Which of the crystals that contain titanium has the wanted effective electron mass

We look for a crystal with an effective electron mass of 1.13 mₑ, allowing 0.07 mₑ. There are 14 candidates, all crystals that contain titanium. The calculations use PBEsol in CP2K, one candidate at a time. All structures had been relaxed with PBE first. That is a different method from the one used here.

Earlier calculations give the band gap of each candidate. The table lists them.

| candidate | structure | band gap (eV) |
|---|---|---|
| Ti2SiSnO8 | I-4m2 | 2.239 |
| Ba2CaTi3O9 | Amm2 | 2.211 |
| ZrTiPb2O6 | P4/mmm | 2.135 |
| Ti5SnN8 | R-3m | 0.671 |
| CsLuTi2O6 | Amm2 | 2.708 |
| RbLuTi2O6 | Amm2 | 2.430 |
| TiSiO4 | Pmn2_1 | 1.570 |
| Ti2N2O | Cmc2_1 | 2.035 |
| CaTiO3 | cubic perovskite | 1.792 |
| ZrHfTiGeO8 | I-4 | 3.166 |
| SrTiAl2O6 | R32 | 1.856 |
| Mg2TiSiO6 | R3 | 3.343 |
| TiSiO4 | C2 | 3.536 |
| Zr2TiSiO8 | Cmmm | 1.517 |

The rule for crystals that contain titanium is simple. A larger band gap mostly comes with a larger effective electron mass. So band gap guides the search.

1. Start with Ba2CaTi3O9. The result is 0.78 mₑ.
2. Below the target. The next candidate, CsLuTi2O6, has a larger band gap of 2.708 eV. It gives 1.32 mₑ.
3. The last two results give a straight line. The target lies at a band gap of about 2.533 eV. Of the candidates left, RbLuTi2O6 is closest (2.430 eV). It gives 2.77 mₑ.
4. The rule of thumb did not hold for RbLuTi2O6. Its result moved away from the target. The band gap is not all that counts. The search goes on. Since we are above the target, we move to a smaller band gap and try Ti2SiSnO8, with a band gap of 2.239 eV. This gives 1.15 mₑ.

This crystal fits. The search stops here.